## Reaching a target Fermi velocity for MnCo (WC type) by adjusting the strain along [0001] under uniaxial stress

Our task concerns MnCo (WC type). We look for the strain along [0001] under uniaxial stress at which its Fermi velocity is 3.179 ×10⁵ m/s, within 0.004 ×10⁵ m/s. The calculations use r2SCAN and run in VASP 6.6.1. Keep in mind that only a few settings are available. They are -3, -1.5, 0, +1.5 and +3 %.

First we try 0 %. We obtain 3.197 ×10⁵ m/s. The target is lower than this. With only one run, the direction is unknown. So we also calculate at +3 %, which yields 3.169 ×10⁵ m/s.

Draw a straight line through the last two runs. It reaches the target at about +1.9 %. The nearest available setting is +1.5 %, which gives 3.179 ×10⁵ m/s. This is within the tolerance. So the search stops here.